Which biaxial strain in the (001) plane gives GeBr4 (P-43m) a volume per atom of 36.55 Å³, within 0.10 Å³? Runs with r2SCAN+D3(BJ) in VASP 6.6.1 settle it. Calculations can be done at 0, +1.5, +3 and +4.5 % and at no other setting.

A run at 0 % yields 35.70 Å³. The value so far is too low. Since stretching a crystal usually gives it more volume, the next setting is +3 %. It gives 37.54 Å³.

By a straight line through the last two points, the target lies at about +1.4 %. +1.5 % is the nearest setting and gives 36.61 Å³. This meets the target of 36.55 Å³ within the tolerance, and the search ends after three runs.